The aim is to find, among 8 crystals that contain lutetium, one with a band gap of 1.82 eV (tolerance 0.20 eV). Candidates are calculated one by one using PBE+D3(BJ) in CP2K. Previous calculations supply the formation energy of each candidate, shown in the table that follows.

```
candidate,formation energy (eV/atom)
NaLuBiI (P4/mmm),-1.0044
Lu2MgS4 (spinel),-2.0335
CsLuS2O8 (C2/m),-2.0849
LaLuTe6 (Amm2),-0.9594
Lu4MgHgS8 (F-43m),-1.8553
LaLuO3 (P3m1),-3.4480
Lu2HgS4 (spinel),-1.6785
KLuSn2O6 (P4/mmm),-1.8968
```

Earlier work on crystals that contain lutetium suggests that their formation energies and band gaps mostly move in opposite directions, a higher formation energy going with a smaller band gap. That guided the selection here.

1. The search begins with Lu4MgHgS8, whose band gap comes out at 0.82 eV.
2. With the result too low, the next choice is CsLuS2O8, which has a lower formation energy (-2.0849 eV/atom). The calculation gives 5.55 eV.
3. On a linear estimate the target corresponds to a formation energy of about -1.9038 eV/atom. Among those left, KLuSn2O6 lies closest with -1.8968 eV/atom. Its result is 0.97 eV.
4. Draw a straight line through the last two results. It reaches the target near a formation energy of -1.9317 eV/atom. The closest remaining candidate is Lu2MgS4 (-2.0335 eV/atom), and it gives 1.74 eV.

The result lies within the tolerance, which makes this the crystal being looked for.